## Matching a wanted maximum atomic spin moment among crystals of space group P-3m1 that contain arsenic

There are 10 crystals of space group P-3m1 that contain arsenic to choose from. We want one with a maximum atomic spin moment of 2.98 μB, give or take 0.20 μB. Each candidate is calculated in turn with PBE in VASP. For each candidate, the mean nearest-neighbour distance comes from earlier calculations. They are listed here.

\begin{tabular}{lr}
\hline
candidate & mean nearest-neighbour distance (Å) \\
\hline
EuZn2As2 & 2.661 \\
MnNiAs2 & 2.453 \\
VCrAs2 & 2.520 \\
VMnAs2 & 2.500 \\
EuCd2As2 & 2.829 \\
CeIn2As2 & 2.871 \\
CaMn2As2 & 2.556 \\
MgVAsP & 2.531 \\
NbMnAs2 & 2.533 \\
EuCd2SbAs & 2.906 \\
\hline
\end{tabular}

Earlier results give a useful hint, at least for crystals of space group P-3m1 that contain arsenic. The mean nearest-neighbour distances and maximum atomic spin moments mostly move together. So a candidate with a larger mean nearest-neighbour distance likely has a larger maximum atomic spin moment.

EuCd2SbAs comes first. It gives 6.60 μB.

That is too high. So the next crystal should have a smaller mean nearest-neighbour distance. We pick EuZn2As2, with 2.661 Å. It gives 6.58 μB.

Too high. VMnAs2 has a smaller mean nearest-neighbour distance, namely 2.500 Å, so it comes next. It gives 2.85 μB.

This crystal is the one that was sought, and the search stops.